Target: a lattice parameter b of 4.887 Å for Nb2O5 (C2/c), within 0.001 Å. Variable: share of Nb replaced by Ta. Method: PBEsol in the unnamed plane-wave code. The available settings are limited to 0, 25, 50, 75 and 100 %.

First run, at 100 %: 4.869 Å.

The first run used the setting at one end of the range, and its value came out too low. That leaves only the settings on one side, so 75 % is tried next. It gives 4.872 Å.

The value moved toward the target without reaching it, so the next run goes further, to 25 %. It gives 4.881 Å.

The step was in the right direction but too small. At 0 %, further along, the result is 4.887 Å.

This meets the target of 4.887 Å within tolerance, so no further runs are needed.